Calculations with r2SCAN in the unnamed plane-wave code are used to find out which pressure brings the basal-plane phonon-limited resistivity at 300 K of VB2 (P6/mmm) to 7.98 μΩ cm, to within 0.10 μΩ cm. Calculations can only be carried out at the following settings: 0, 5, 10 and 15 GPa.

Starting at 0 GPa, the calculated value is 9.31 μΩ cm. Since the first result was too high and it came from the setting at the very end of the range, the search had to move in the only direction left. This led to 10 GPa, which gave 7.93 μΩ cm. The run at 10 GPa gives 7.93 μΩ cm, which is close enough to 7.98 μΩ cm. This took two runs. Interpolation between the runs gives about 9.64 GPa as the setting for exactly 7.98 μΩ cm.